Which biaxial strain in its plane gives SnO (single layer) an electron affinity of 2.59 eV, within 0.02 eV, is the question here, and calculations with PBE in VASP settle it. Runs are available at 0, +1.5, +3 and +6 % and at no other settings.

A first run at 0 % returns 2.35 eV. The initial run, at the extreme setting, undershoots. Since nothing lies further out, the search continues inward with +3 %, which returns 2.60 eV.

The value now falls within the tolerance, which ends the search after two runs. Interpolation between the runs puts exactly 2.59 eV at about +2.88 %.